Share of O replaced by Se as a means to set the reflectance at 589 nm of MgO (rock salt)

This section finds the share of O replaced by Se at which MgO (rock salt) has a reflectance at 589 nm of 17.78 %, within 0.40 %. The runs use LAK in VASP. The calculations cover only the settings 0, 25, 75 and 100 %.

At 75 %, the first run gives 16.72 %.

The value is too low. The direction is not yet known. A second run at 25 % gives 10.44 %.

The last step went the wrong way. The next run is at 100 %, on the other side. It gives 17.77 %.

At 100 %, the value is 17.77 %. This meets the target.